### Biaxial strain in the (100) plane as a control on the strain normal to the plane of KLiSnN2 (P-4m2)

The aim is to find the biaxial strain in the (100) plane at which KLiSnN2 (P-4m2) attains a strain normal to the plane of 0.28 %, to within 0.05 %. Calculations with PET-OMat-S in UPET 0.3.1 provide the answer. Runs are available at -1, -0.5, +0.5 and +1 % and at no other settings.

The search starts at -1 %, where the result is 0.51 %.

The current result is too high, and a crystal that is stretched in a plane usually gets thinner across it. The next run therefore uses +0.5 % and yields -0.21 %.

Drawing a straight line through the two latest results puts the target near -0.52 %. At -0.5 %, the closest setting on offer, the result is 0.26 %.

This meets the target of 0.28 % within the tolerance, so no further runs are needed.